Here the task is to tune the biaxial strain in the (0001) plane until the effective hole mass of Nb2PbO6 (R3) is 2.091 mₑ, within 0.030 mₑ. The runs are done with PBEsol in VASP. The structures used here come from an earlier relaxation with PBE. Keep in mind that runs exist for -1, -0.5, 0, +0.5 and +1 % only.

Our first run is at 0 %. The result is 2.236 mₑ. This value is above the target. With only one point, the direction is not yet clear, so we try +1 % next and get 2.486 mₑ. The linear estimate from the last two runs is about -0.58 %. Of the available settings, -0.5 % is nearest. It gives 2.197 mₑ. Fitting a straight line through the last two runs gives about -1.05 % for the target. The next run is therefore at -1 %, the nearest available setting, and gives 2.030 mₑ. Between -1 % and -0.5 % there is no other setting to try, and the target of 2.091 mₑ falls between their results. Neither result is within the tolerance. We report -1 % as the closest, with 2.030 mₑ, and note that a straight line between the two results crosses 2.091 mₑ at about -0.82 %.